We search 16 crystals of space group Pm-3n for one with a longitudinal speed of sound of 5.482 km/s, within 0.090 km/s. Each candidate is calculated in turn with PET-OMAD-S in UPET 0.3.1. For each candidate the volume per atom is already known from earlier calculations:

```
candidate,volume per atom (Å³)
Zr3Al,20.546
Nb3Al,17.034
AlMo3,14.876
GaRe3,14.369
Ta3Pt,16.875
Cr3Si,11.130
Al3Pt,15.075
Nb3Sb,17.977
Nb3Pt,16.896
Nb3Ir,16.719
Nb3Au,17.318
Nb3Rh,16.681
W3Si,14.724
GaMo3,14.801
Zr3Au,20.183
Zr3Hg,20.973
```

In earlier results for crystals of space group Pm-3n, a larger volume per atom usually came with a lower longitudinal speed of sound. The search makes use of this.

For AlMo3, the first candidate, the longitudinal speed of sound is 6.790 km/s. We need a lower value, so we choose Nb3Sb with its larger volume per atom of 17.977 Å³. It gives 5.467 km/s. This crystal meets the target of 5.482 km/s, so the search stops after two runs.